# Searching crystals of space group Pmmn for a target mean nearest-neighbour distance

Which of 10 crystals of space group Pmmn has a mean nearest-neighbour distance of 2.594 Å, within 0.030 Å? We calculate the mean nearest-neighbour distance with r2SCAN in GPAW 26.7.0, one candidate after another. Each candidate comes with a known mean atomic mass, collected in the table below.

```json
[
  {"candidate": "Cu2AuSn", "mean atomic mass (u)": 110.7},
  {"candidate": "RuB2", "mean atomic mass (u)": 40.9},
  {"candidate": "RbNaO2", "mean atomic mass (u)": 35.1},
  {"candidate": "TaNbP2", "mean atomic mass (u)": 84.0},
  {"candidate": "Au3Pb", "mean atomic mass (u)": 199.5},
  {"candidate": "Zr2SiC", "mean atomic mass (u)": 55.6},
  {"candidate": "ReB2", "mean atomic mass (u)": 69.3},
  {"candidate": "Cu3Sn", "mean atomic mass (u)": 77.3},
  {"candidate": "TaNi3", "mean atomic mass (u)": 89.3},
  {"candidate": "Cu3Pb", "mean atomic mass (u)": 99.5}
]
```

Among crystals of space group Pmmn, a higher mean atomic mass mostly goes with a larger mean nearest-neighbour distance, according to earlier results. The search uses this to pick the next candidate.

1. The search starts at RuB2, whose mean nearest-neighbour distance is 1.931 Å.
2. This is too low, so we turn to a crystal with a higher mean atomic mass: Cu2AuSn, with 110.7 u, which gives 2.706 Å.
3. Drawing a straight line through the two latest results, we expect the target at a mean atomic mass of about 100.6 u. We take Cu3Pb, at 99.5 u the closest left, and obtain 2.580 Å.

This crystal meets the target of 2.594 Å, and the search stops.